Finding the biaxial strain in the (001) plane that gives AlGa3Bi2As2 (Pm) a chosen strain normal to the plane

At which biaxial strain in the (001) plane does the strain normal to the plane of AlGa3Bi2As2 (Pm) reach -1.03 %, within 0.10 %? Calculations with PBE in GPAW 26.7.0 answer this. Calculations are available only at the following settings: -2, -1, +1 and +2 %.

The search begins at +1 %, where the result is -0.54 %. The value so far is too high. Since a crystal that is stretched in a plane usually gets thinner across it, the next setting should lie on the side this indicates, so we try +2 %. It gives -1.05 %. With this, the target of -1.03 % is met within the tolerance, and the search is complete. Interpolated between the runs, the value would equal -1.03 % at about +1.96 %.